Searching over biaxial strain in the (001) plane for a target volume per atom in Zn3CdO4 (Cm)

For Zn3CdO4 (Cm), we look for the biaxial strain in the (001) plane that gives a volume per atom of 12.870 Å³ (within 0.010 Å³). Calculations with PBEsol in VASP 6.6.1 will tell us. The available settings are 0, +1.2, +2.4 and +3.6 %. No values in between can be computed here.

First try: +3.6 %. This gives 13.159 Å³. So far the value is too high. Since stretching a crystal usually gives it more volume, the search moves to +2.4 %. That run gives 13.074 Å³. Fit a straight line to the last two points. The target falls at roughly -0.5 %. So we run at 0 %, the nearest setting. We get 12.868 Å³. Target met. At 0 % the result is 12.868 Å³. The search took three runs in all.